We look for the share of Ag replaced by Na that brings the Debye temperature of AgCl (rock salt) to 177.8 K (tolerance 8.0 K), using PBEsol in Quantum ESPRESSO 7.5. Runs are possible only at 0, 25, 50 and 100 %.

The first run, at 100 %, gives 310.5 K.

The first run uses the setting at one end of the range and gives a value that is too high. Only settings on one side remain, so 25 % comes next. It gives 181.7 K. That is within the tolerance. The search ends after two runs.